## Search among crystals of space group Pmm2 for a wanted longitudinal speed of sound

This search went through 10 crystals of space group Pmm2 to find one with a longitudinal speed of sound of 5.943 km/s, within 0.100 km/s, with the longitudinal speed of sound obtained for each candidate in turn from PBE calculations in VASP 6.6.1.

Before the search began, we collected the volume per atom of each candidate from earlier calculations, as shown in the table.

| candidate | volume per atom (Å³) |
|---|---|
| MgZn3Se4 | 24.44 |
| AlInBiAs | 31.12 |
| NiPdGe2 | 14.86 |
| TaNb3N4 | 10.73 |
| CdAg2Pb | 22.25 |
| ScCuSeO | 16.43 |
| ScCuSO | 15.07 |
| AlGaIn2AsP3 | 24.19 |
| ScCuTeO | 18.64 |
| Zn2Hg2SeS3 | 24.21 |

Previous results for crystals of space group Pmm2 pointed to a lower longitudinal speed of sound in those with a larger volume per atom, and this served as the guide for the search. The search began with AlGaIn2AsP3. Its longitudinal speed of sound was calculated as 5.195 km/s. That was too low, so a crystal with a smaller volume per atom came next: CdAg2Pb, whose volume per atom was 22.25 Å³. It gave 2.537 km/s. With CdAg2Pb, the result moved away from the target although the rule of thumb suggested otherwise, so the volume per atom was not the only factor at work. The search continued. Since the value was too low, the next candidate had a smaller volume per atom. This was TaNb3N4, with a volume per atom of 10.73 Å³, and it gave 8.062 km/s. A linear estimate based on the last two results gave a volume per atom of about 15.15 Å³. ScCuSO, with 15.07 Å³, came nearest of the candidates left and gave 5.957 km/s. This was the crystal we had been looking for, and the search ended there.